Among 10 films with (010) faces that contain nickel, the aim is to find one with a surface energy of 1.6 J/m², within 0.1 J/m², calculating one candidate at a time with PET-OMAD-S in UPET 0.3.1.

For each candidate, the mean nearest-neighbour distance is already known from earlier calculations and is given in the following table.

```
candidate         crystal structure    film  mean nearest-neighbour distance (Å)
ZrNiSi2(010)                 Pmn2_1  11.3 Å                               2.4497
CoNiGe2(010)                 Pmc2_1  11.7 Å                               2.3049
ZrNi(010)                      Cmcm  14.8 Å                               2.5978
NiSi(010)                      Pmmn   9.8 Å                               2.3117
Ni3Pd2PtSi3(010)               Amm2  21.3 Å                               2.3375
NiGe(010)                      Pnma   5.2 Å                               2.3205
NiPdSi2(010)                 Pmn2_1   5.4 Å                               2.3273
HfNi(010)                      Cmcm  14.6 Å                               2.5921
FeNiB2(010)                  Pmc2_1   3.9 Å                               1.8598
NiPtSi2(010)                 Pmc2_1  17.6 Å                               2.3176
```

Earlier results for films with (010) faces that contain nickel show that those with a larger mean nearest-neighbour distance mostly have a lower surface energy. This guides the choice among the candidates. For CoNiGe2(010), the first candidate, the surface energy comes out as 2.1 J/m². The result is too high, so the next candidate should have a larger mean nearest-neighbour distance: HfNi(010), at 2.5921 Å, which gives 1.6 J/m². Here the tolerance is met, and this crystal is the one that was looked for.